We ask at which biaxial strain in its plane the band gap of Si3Ge3As2P4 (single layer) reaches 1.35 eV, within 0.01 eV. PBEsol calculations in GPAW 26.7.0 answer this. Calculations are available only at 0, +1, +2 and +4 %.

Run one uses 0 % and gives 1.55 eV.

The search began at an end of the available settings. That result exceeds the target. The next candidate is +1 %, on the only side left. It yields 1.54 eV.

The value moved the right way but not far enough. Going on to +2 % gives 1.51 eV.

The last step went the right way but not far enough. The next run, at +4 %, gives 1.35 eV.

This value is close enough to 1.35 eV. The search is complete after four runs.

All runs described above are listed below in order.

| strain (%) | band gap (eV) |
|---|---|
| 0 | 1.55 |
| 1 | 1.54 |
| 2 | 1.51 |
| 4 | 1.35 |